We sought the biaxial strain in the (111) plane at which the refractive index at 589 nm of Pd3Sn (Cu3Au type) reaches 2.90, within 0.02, using r2SCAN calculations in VASP. Runs can be carried out only at -3, -1.5, 0, +1.5 and +3 %, with no intermediate settings.

A first calculation at 0 % gives a value of 3.05.

The result lies above the target. Because the direction of change is not yet known, a second run at +3 % was performed, which gives 2.83.

The linear estimate based on the last two runs is about +2.0 %, and the closest setting that can be used, +1.5 %, gives 2.95.

Between the neighbouring settings +1.5 % and +3 %, the result passes through the target of 2.90, yet neither of them lies within the tolerance. The setting +1.5 % comes closest, giving 2.95, and a straight line between the two results reaches the target at about +2.1 %.

For completeness, every run discussed in this section is collected in the following table in chronological order.

| strain (%) | refractive index at 589 nm |
|---|---|
| 0 | 3.05 |
| 3 | 2.83 |
| 1.5 | 2.95 |